Adjusting the number of layers to obtain a given band gap in WS2 (P6_3/mmc)

This section describes how I searched for the number of layers at which the band gap of WS2 (P6_3/mmc) equals 1.220 eV within 0.040 eV, with calculations at the r2SCAN+rVV10 level in VASP 6.6.1. Only 1, 2, 3 and 5 layers can be used as settings.

I started at 1 layer, which gives 1.969 eV. First run: an extreme setting, and the value is too high. There is nothing further out in that direction, so the search moves the other way. 3 layers gives 1.392 eV. The last step went in the right direction but not far enough, so I continued to 5 layers. It gives 1.230 eV. The value is within the tolerance, so the search was complete after three runs.